For Si3Ge (P3m1), which biaxial strain in the (0001) plane gives a mean nearest-neighbour distance of 2.418 Å, to within 0.003 Å? Calculations with RPBE, run in GPAW 26.7.0, will tell us. The runs are restricted to -2.4, -1.2, 0, +1.2 and +2.4 %, and no other settings can be used.

Starting at 0 %, we obtain 2.408 Å.

Our value is too low. It is known that stretching a crystal usually moves its atoms apart, so the search continues with +1.2 %. This gives 2.418 Å.

As this falls within the tolerance, we stop the search, having made two runs in total.